The search covers 12 crystals of two elements. Its aim is a Fermi velocity of 13.7 ×10⁵ m/s, within 0.4 ×10⁵ m/s. Each step is one calculation with PBE in GPAW.

Earlier calculations give the mean nearest-neighbour distance of each candidate. The table lists these values.

| candidate | structure | mean nearest-neighbour distance (Å) |
|---|---|---|
| AlFe | CsCl type | 2.4965 |
| MnP | NiAs type | 2.3550 |
| CrAs | NiAs type | 2.5333 |
| Ti3Nb | I4/mmm | 2.8150 |
| MoPb2 | I4/mmm | 3.0185 |
| Pd2Pt | Immm | 2.7861 |
| LiPb | CsCl type | 3.0847 |
| InP | WC type | 2.8050 |
| AuPt | WC type | 2.8333 |
| FeSi | P6_3/mmc | 2.2826 |
| AlIn | P4/mmm | 3.1110 |
| TiW | CsCl type | 2.7518 |

The choice of candidate follows a rule for crystals of two elements. In earlier results, a larger mean nearest-neighbour distance mostly came with a higher Fermi velocity.

The calculation for AlFe comes first. Its Fermi velocity is 3.0 ×10⁵ m/s. This is below the target. The next candidate should have a larger mean nearest-neighbour distance. The choice is AlIn (3.1110 Å), which gives 14.5 ×10⁵ m/s. If the last two results are joined by a straight line, the target corresponds to a mean nearest-neighbour distance of roughly 3.0683 Å. Among those not yet calculated, LiPb (3.0847 Å) is nearest, and the result is 13.6 ×10⁵ m/s. This crystal meets the target of 13.7 ×10⁵ m/s. The search ends here.